Goal: among 13 crystals of two elements, find one whose elastic constant C11 is 68.67 GPa within 4.00 GPa. Method: r2SCAN+D4 calculations in VASP 6.6.1, one candidate after another. Each candidate's mean nearest-neighbour distance is known from earlier calculations. The values are:

| candidate | mean nearest-neighbour distance (Å) |
|---|---|
| CdS (rock salt) | 2.72 |
| Ga2Au (antifluorite) | 2.63 |
| GaSb (zinc blende) | 2.64 |
| MgO (zinc blende) | 1.97 |
| InP (zinc blende) | 2.55 |
| AlP (zinc blende) | 2.36 |
| MgS (zinc blende) | 2.44 |
| Bi2Te3 (R-3m) | 3.10 |
| In2O (Pn-3m) | 2.17 |
| LaSb (rock salt) | 3.27 |
| CaCd (CsCl type) | 3.29 |
| BN (zinc blende) | 1.56 |
| Cu2O (Pn-3m) | 1.84 |

The choice is guided by earlier results for crystals of two elements. In these, the crystals with a larger mean nearest-neighbour distance mostly have a lower elastic constant C11.

We start with In2O, which gives 90.33 GPa.

The value exceeds the target, so a crystal with a larger mean nearest-neighbour distance comes next. For AlP, with 2.36 Å, the result is 139.61 GPa.

AlP gives a result further from the target, although the rule of thumb suggested otherwise. Other factors besides the mean nearest-neighbour distance play a role. The search continues. To lower the result, we choose a larger mean nearest-neighbour distance. The candidate InP (2.55 Å) gives 98.47 GPa.

Linear estimate from the last two results: mean nearest-neighbour distance about 2.69 Å. The nearest remaining candidate, CdS at 2.72 Å, gives 139.43 GPa.

Here the rule of thumb fails. The result for CdS moved away from the target, so the mean nearest-neighbour distance is not the whole story. We keep searching. To lower the result, we choose a larger mean nearest-neighbour distance. The candidate Bi2Te3 (3.10 Å) gives 68.66 GPa.

This matches the target of 68.67 GPa within the tolerance, so this crystal is the one we are looking for.